### The shortest interatomic distance of KTaO3 (cubic perovskite) as a function of pressure

At what pressure would the shortest interatomic distance of KTaO3 (cubic perovskite) reach 1.882 Å, within 0.004 Å? Calculations with r2SCAN in the unnamed code were used to find out. Only a fixed set of settings was available for the simulations: -2, -1, 0, 1.8, 4.2, 9, 18, 30, 45 and 60 GPa.

The search began at 60 GPa, which gave 1.873 Å. With the current value too low, the search drew on a basic fact: pressure usually brings the atoms closer together. Following it, the next run was made at 30 GPa and gave 1.922 Å. Since 30 GPa and 60 GPa bracketed the target, 45 GPa was tried next and gave 1.895 Å. The target of 1.882 Å lay between the results for 45 GPa and 60 GPa, two neighbouring settings, but neither came within the tolerance. The closer of the two was 60 GPa, at 1.873 Å. A straight line between the two results reached the target at about 53.9 GPa.